Question for this entry: which of the 10 crystals of three elements reaches a shear modulus of 79.8 GPa (within 5.0 GPa)? Each candidate gets its own PET-OMat-S calculation in UPET. Listing the volume per atom of each candidate, taken from calculations done before:

```
candidate              volume per atom (Å³)
FeNiSb (half-Heusler)                 16.84
Co4Ni2Ru (Cm)                         11.33
Zr2Nb3N5 (P-6m2)                      11.58
V3Mn3Sn2 (P-6m2)                      14.53
CoNiB (Fmmm)                           8.65
CoAuSi2 (Pmn2_1)                      14.35
MgSnTe2 (R-3m)                        29.92
Ni2CuRu (P-6m2)                       11.95
VW2Si6 (Immm)                         13.43
Al2CoPt (P4/mmm)                      13.23
```

I go by a trend among crystals of three elements: a larger volume per atom usually comes with a lower shear modulus.

The first candidate is FeNiSb, and its shear modulus comes out as 27.6 GPa.

Below target. Next candidate: Co4Ni2Ru, volume per atom 11.33 Å³, which is smaller. It gives 96.4 GPa.

A straight line through the last two results puts the target at a volume per atom of about 12.66 Å³. Among those left, Al2CoPt comes nearest (13.23 Å³), and it gives 44.9 GPa.

By a straight line through the last two points, the target lies at a volume per atom of about 11.94 Å³. Of the candidates left, Ni2CuRu is closest with 11.95 Å³. It gives 79.2 GPa.

That matches 79.8 GPa within tolerance, so I have my crystal.